# Finding the pressure at which Ni3PdSi2Ge2 (Pm) reaches a given lattice parameter b

For Ni3PdSi2Ge2 (Pm), the pressure is sought at which the lattice parameter b comes to 3.21 Å within 0.01 Å. The runs use PBEsol in VASP 6.6.1. Calculations are available only at the following settings: 0, 2.5, 5, 7.5 and 10 GPa.

Starting at 0 GPa, the value comes out as 3.39 Å. It is known that pressure usually shortens the lattice parameters. As the value is too high, the search moves to 5 GPa and obtains 3.35 Å.

The last step fell short of the target, so the search continues to 7.5 GPa, which gives 3.24 Å. The last step went the right way but not far enough, so the next run is at 10 GPa. It gives 3.21 Å. The result meets the target of 3.21 Å within the tolerance, so no further run is needed. The search took four runs.

The following table gives every run in order of execution.

| pressure (GPa) | b (Å) |
|---|---|
| 0 | 3.39 |
| 5 | 3.35 |
| 7.5 | 3.24 |
| 10 | 3.21 |